Which crystal to pick among crystals that contain sulfur for a target density

Which of 10 crystals that contain sulfur has a density of 5.922 g/cm³, within 0.200 g/cm³? The density was calculated with SevenNet-0 in SevenNet, one candidate at a time.

The table below gives the mean atomic mass of each candidate, which is known beforehand.

| candidate | mean atomic mass (u) |
|---|---|
| Sn2SeS (Pmm2) | 87.11 |
| Pb4TeSeS2 (Pmmm) | 137.44 |
| MgCdTeS (R3m) | 74.09 |
| Lu2BeP2S (P-6m2) | 75.49 |
| GaInS2 (I222) | 62.17 |
| Ag3AsS3 (C2/c) | 70.67 |
| NaLiSO (P3m1) | 19.50 |
| Li2Be2CS (P4mm) | 12.66 |
| GeSnS2O2 (Cmmm) | 47.91 |
| Cd3Se2S (Imm2) | 87.87 |

The choice is guided by earlier results for crystals that contain sulfur. In these, crystals with a higher mean atomic mass mostly also have a higher density. A first calculation for GaInS2 yields a density of 4.315 g/cm³. The result lies below the target. We therefore moved to a higher mean atomic mass and tried Cd3Se2S (87.87 u), which gives 5.089 g/cm³. Too low, so we looked for a higher mean atomic mass. The choice is Pb4TeSeS2, whose mean atomic mass is 137.44 u, and the result is 7.617 g/cm³. After three runs, the search stops without a match. Going by the results so far and the rule that guided the search, the crystal we want should have a mean atomic mass between 87.87 u and 137.44 u, but none of the candidates not yet computed falls in that range. The closest result came from Cd3Se2S, at 5.089 g/cm³.